The question addressed by these GFN1-xTB calculations in tblite is at which share of Ge replaced by Al the lattice parameter a of Ge (diamond) equals 5.8101 Å, within a tolerance of 0.0020 Å. Runs can be performed at 0, 3.12, 6.25 and 12.5 %, and at no settings in between.

A first calculation at 12.5 % returns 5.8461 Å. The opening run sat at one end of the available settings, and the value it produced was too high. The remaining candidates all lie on one side, so 6.25 % comes next. Its result is 5.8204 Å. According to a straight line through the previous two runs, the target lies at about 3.7 %. At 3.12 %, the setting closest to this, the calculation gives 5.8088 Å. The value is close enough to the target, and the search ends after three runs.